For TaNb2CN2 (Imm2), we want to find the biaxial strain in the (001) plane at which the mean nearest-neighbour distance comes to 2.1830 Å, within 0.0030 Å. We answer this with calculations using MACE-MPA-0 in MACE. It helps to know from the start that runs are possible only at -3, -1.5, 0, +1.5 and +3 % and at no setting in between.

As a starting point we choose +1.5 %, and the calculation gives 2.2021 Å. Let us use what we know from physics. The current value is too high, and stretching a crystal usually moves its atoms apart. That points us toward -1.5 %, and the calculation gives 2.1662 Å.

The last two runs define a straight line, and that line reaches the target near -0.1 %. The closest setting on offer is 0 %. It gives 2.1841 Å. Because this is within the tolerance, the search is finished after three runs.